For LiCo6P4 (P-6m2), the question is which biaxial strain in the (11-20) plane gives a mean nearest-neighbour distance of 2.2436 Å, to within 0.0020 Å. It is answered with PBE calculations in VASP. Only the following settings can be calculated: -3, -2, -1 and 0 %.

First run: 2.2587 Å at 0 %. The value so far is too high. Since stretching a crystal usually moves its atoms apart, the next setting is -1 %, which gives 2.2450 Å. The result is close enough to the target, and no further runs are needed.